### Screening of crystals of space group Pm for a given density of states near the Fermi level

Among 11 crystals of space group Pm, one with a density of states near the Fermi level of 0.378 states/eV per atom (tolerance 0.020 states/eV per atom) is sought. Candidates are calculated one by one using r2SCAN in VASP 6.6.1. All structures were first relaxed with PBE+D3(BJ) and then used as input. For guidance, the mean atomic mass of each candidate is known and tabulated here.

```
candidate   mean atomic mass (u)
HfSnTe2Se2                118.39
NbWS4                      67.50
ZrVTe2Se2                  92.55
TiMoSe2S2                  60.98
NbMoSe2S2                  68.49
ZrSnTe2Se2                103.85
ReMoSe2S2                  84.04
TaPtSeS3                   91.86
TaMoSe2S2                  83.16
Hf2P3I3                   103.83
ZrSnSe2S2                  72.00
```

In earlier results for crystals of space group Pm, mean atomic masses and densities of states near the Fermi level mostly moved in opposite directions: a higher mean atomic mass, a lower density of states near the Fermi level. This trend guides the selection here. Starting with TaPtSeS3, the calculated density of states near the Fermi level is 0.544 states/eV per atom. The result is too high. ZrSnTe2Se2, with a higher mean atomic mass (103.85 u), follows and gives 0.248 states/eV per atom. A straight line through the last two results puts the target at a mean atomic mass of about 98.58 u. Of the remaining candidates, Hf2P3I3 (103.83 u) is nearest. It gives 0.164 states/eV per atom. Hf2P3I3 deviates from the expected trend: its value moved away from the target. Mean atomic mass alone does not determine the outcome. Continuing. Since the result is below target, ZrVTe2Se2 is chosen for its lower mean atomic mass of 92.55 u. It gives 0.370 states/eV per atom. This is the crystal that was looked for, and the search ends.